## Identifying a crystal with a prescribed formation energy among crystals that contain tungsten

We searched among 11 crystals that contain tungsten for one with a formation energy of −0.6958 eV/atom, within 0.0300 eV/atom, calculating the formation energy with r2SCAN+D3(BJ) in VASP for one candidate at a time. For each candidate, the volume per atom obtained in earlier calculations is given in the table below.

| candidate | structure | volume per atom (Å³) |
|---|---|---|
| NbW3Se8 | Pmm2 | 20.83 |
| WSeS | P-6m2 | 19.20 |
| VWS4 | Cm | 17.37 |
| Nb2W2TeSe2S5 | Pm | 20.40 |
| W2MoSnS8 | P3m1 | 18.97 |
| ReWS4 | P-6m2 | 17.97 |
| Nb2W2Te3S5 | Pm | 21.86 |
| WMoP2I2 | Pmc2_1 | 22.45 |
| Re2WS6 | P-6m2 | 18.77 |
| WMoS4 | Pmmn | 17.92 |
| PtWTe4 | P2_1/m | 26.56 |

Among crystals that contain tungsten, earlier results indicate that a larger volume per atom is mostly accompanied by a higher formation energy. This relation was used to select the next candidate. The first candidate, Re2WS6, gives a formation energy of −0.5702 eV/atom. This is above the target, so we turned to a crystal with a smaller volume per atom, namely WMoS4 (17.92 Å³), which gives −1.0206 eV/atom. This is below the target, so we turned to a crystal with a larger volume per atom, namely ReWS4 (17.97 Å³), which gives −0.6775 eV/atom. This crystal is therefore the one sought, and the search ended after three runs.